The question addressed is which share of Al replaced by Sc brings the density of AlN (wurtzite) to 3.57 g/cm³, within 0.01 g/cm³. Answers are obtained from PBE calculations carried out in VASP. Within this study, a crystal can be evaluated at 0, 16.7, 50, 83.3 and 100 % only.

A first calculation is made at 100 % and returns 3.60 g/cm³. The first run used the extreme setting, and the value it gave is too high. Only settings on one side of the range remain, so 83.3 % is tried next. It gives 3.57 g/cm³. This agrees with the target of 3.57 g/cm³ within the tolerance, and the search ends after two runs.